Matching a desired electron affinity within a set of films with (010) faces

The question here is which of 10 films with (010) faces has an electron affinity of 2.7 eV, to within 0.1 eV. I calculated the electron affinity of the candidates one after another with HSE06, using VASP. I took the crystal structures from earlier relaxations performed with r2SCAN.

The band gap of every candidate is known from earlier calculations and is given in the following table.

```
candidate,crystal structure,film,band gap (eV)
ScTaO4(010),P-1,10.2 Å,3.4
V2CdO6(010),C2/m,7.2 Å,4.3
Al2GaInSb4(010),Cm,4.4 Å,1.8
Sc5GaN6(010),C2/m,9.4 Å,2.1
Zn2CdHg3Te6(010),Cm,13.4 Å,1.6
ThTi2O6(010),C2/m,7.6 Å,4.8
In3SbAsP(010),Imm2,6.6 Å,0.8
In3SbP2(010),Imm2,6.4 Å,0.7
GaIn4Sb3As2(010),Cm,8.9 Å,1.5
Ag2PdO2(010),Immm,4.5 Å,0.4
```

Within films with (010) faces, earlier calculations show that the electron affinity mostly moves against the band gap, such that a larger band gap means a smaller electron affinity. The search followed this trend. The first candidate was V2CdO6(010), for which I obtained an electron affinity of 4.2 eV. Since the result is above the target, the next candidate was ThTi2O6(010), with a larger band gap of 4.8 eV. This gave 2.7 eV. The crystal thus meets the criterion, and the search was complete after two runs.